## Searching crystals of four elements for a target shear modulus

Which of 12 crystals of four elements had a shear modulus of 16 GPa, within 2 GPa? To find out, we calculated the shear modulus of one candidate at a time, using MACE-MPA-0 in MACE 0.3.16.

For each candidate, the mean nearest-neighbour distance was available from earlier calculations, and we gathered these values into the table below.

\begin{tabular}{lrr}
\hline
candidate & structure & mean nearest-neighbour distance (Å) \\
\hline
SrSn2PbO6 & Amm2 & 2.1742 \\
ZrNbSiGe & Pmmm & 2.6818 \\
YRe2GeC & Cmcm & 2.2186 \\
BaSrTa2O6 & P4/mmm & 2.2083 \\
Ca2SnPBr3 & P4/mmm & 2.9287 \\
NbCo2MoSi2 & Pmn2\_1 & 2.3758 \\
KLaHf2Se6 & P4/mmm & 2.7935 \\
Si4Ge4PbC & Imm2 & 2.3149 \\
HfTi2Pb3O9 & P-3m1 & 2.1164 \\
TiNb2SiC4 & P3m1 & 2.0032 \\
PrMn2Ge2C & P4/mmm & 2.3037 \\
MgZnCd2S4 & Amm2 & 2.4452 \\
\hline
\end{tabular}

Our choice was guided by earlier results for crystals of four elements. In those, a larger mean nearest-neighbour distance had mostly come with a lower shear modulus.

As the first candidate we took HfTi2Pb3O9. The result was 77 GPa.

Too high. We moved to a crystal with a larger mean nearest-neighbour distance and chose ZrNbSiGe, at 2.6818 Å. Its result was 56 GPa.

We were above the target. Following the rule of thumb, we tried Ca2SnPBr3, whose mean nearest-neighbour distance of 2.9287 Å is larger. The result was 16 GPa.

That was close enough, and we had found the crystal we were after.